# Surface energy among films that contain tin

Task: pick out, from 15 films that contain tin, one with a surface energy of 0.7 J/m² (within 0.1 J/m²). The surface energy comes from PBE runs in the unnamed code, one crystal per run.

From earlier calculations we have the mean nearest-neighbour distance of all candidates. The table lists them.

| candidate | crystal structure | film | mean nearest-neighbour distance (Å) |
|---|---|---|---|
| Ni3Sn2(001) | Pnma | 8.2 Å | 2.5318 |
| CuAuSnBi(11-20) | P3m1 | 8.9 Å | 2.6980 |
| RbTlSnF6(11-20) | P3m1 | 9.3 Å | 2.1817 |
| SnPb4Te2Se3(11-20) | R3m | 4.5 Å | 2.8948 |
| SnC(11-20) | P3m1 | 5.4 Å | 1.8926 |
| SnSe2(110) | I-42d | 17.8 Å | 2.5368 |
| VSn2(010) | Fddd | 9.5 Å | 2.6531 |
| Si3Sn2Pb3(11-20) | P3m1 | 4.4 Å | 2.6380 |
| SnSeS(110) | Imma | 5.4 Å | 2.5447 |
| SnPb4Te2S3(010) | I4mm | 12.5 Å | 2.8579 |
| SiSnC2(10-10) | P6_3mc | 14.5 Å | 1.9445 |
| IrSn4(110) | Ccce | 8.5 Å | 2.6918 |
| SiGeSnN4(010) | P2_1/m | 4.7 Å | 1.7788 |
| Sr2HfSnO6(100) | I4/m | 8.7 Å | 2.1233 |
| CdSnTeSe(11-20) | R3m | 8.7 Å | 2.7175 |

Earlier results for films that contain tin show a pattern. Those with a larger mean nearest-neighbour distance mostly have a lower surface energy. This guides our choice.

1. Start with SiGeSnN4(010). The calculated surface energy is 1.9 J/m².
2. That is too high. So we pick a crystal with a larger mean nearest-neighbour distance: SnSe2(110), whose mean nearest-neighbour distance is 2.5368 Å. It gives 0.4 J/m².
3. The result is below the target. We move to RbTlSnF6(11-20), with a smaller mean nearest-neighbour distance of 2.1817 Å. Its result is 0.2 J/m².
4. Against the rule of thumb, RbTlSnF6(11-20) takes us further from the target. The mean nearest-neighbour distance is clearly not the only factor. We keep going. A smaller mean nearest-neighbour distance should bring the value up. So we try SnC(11-20), at 1.8926 Å. The result is 0.8 J/m².

That is the crystal we wanted. It took four runs.